# Biaxial strain in the (100) plane required for a target strain normal to the plane in Ni2Ge (Pnma)

We want to find the biaxial strain in the (100) plane that brings the strain normal to the plane of Ni2Ge (Pnma) to -0.72 %, within 0.10 %. The strain normal to the plane is calculated with PBE, using VASP 6.6.1. Calculations can be run only at the following settings: -1, -0.5, +0.5 and +1 %.

The first run, at +1 %, gives -1.28 %. So far the result is too low. It is known that a crystal that is stretched in a plane usually gets thinner across it, and this points to +0.5 % as the next setting. That run gives -0.65 %. The value falls within the tolerance of the target, which completes the search in two runs.